Calculations with PBEsol, performed in PySCF, are used to determine the pressure at which the minimum direct gap of GeO2 (rutile) equals 1.40 eV to within 0.02 eV. Within this study, a crystal can be evaluated at 0, 2, 4 and 8 GPa only.

A first calculation is made at 8 GPa and returns 1.66 eV. The first run used the extreme setting, and the value it gave is too high. Only settings on one side of the range remain, so 4 GPa is tried next. It gives 1.48 eV. A straight line through the last two results reaches the target at about 2.2 GPa. The nearest available setting, 2 GPa, gives 1.39 eV. The target of 1.40 eV is thereby met within the tolerance, and the search stops here.